Using PBEsol in the unnamed code, we search for the biaxial strain in the (0001) plane that brings the basal-plane Drude plasma energy of NbN (NiAs type) to 3.46 eV, accepting any result within 0.01 eV. The calculations can be done at -1, 0, +1 and +2 % and at no other settings.

A first run at 0 % yields 3.26 eV.

That is too low, and one run does not tell us which way to go, so we made a second run at −1 %. It gives 3.16 eV.

Drawing a straight line through the last two results puts the target at roughly +2.0 %. The next run was therefore at +2 %, the nearest available setting, and gives 3.46 eV.

That result falls inside the tolerance, and the search ends after three runs.